Using FLEUR with PBE, runs at several values of the strain along [001] under uniaxial stress are made until the band gap of SrTiO3 (cubic perovskite) is within 0.01 eV of 1.73 eV. Runs are available only at the following settings: 0, +1, +2 and +3 %.

The first calculation is done at 0 % and comes out at 1.82 eV. Since the first value, taken at one end of the available settings, was too high, the remaining candidates all lie on a single side. Next comes +1 %, and it gives 1.79 eV. A straight line through the last two runs reaches the target at about +3.0 %. The nearest available setting is +3 %, which gives 1.73 eV. That falls within the tolerance, which completes the search in three runs.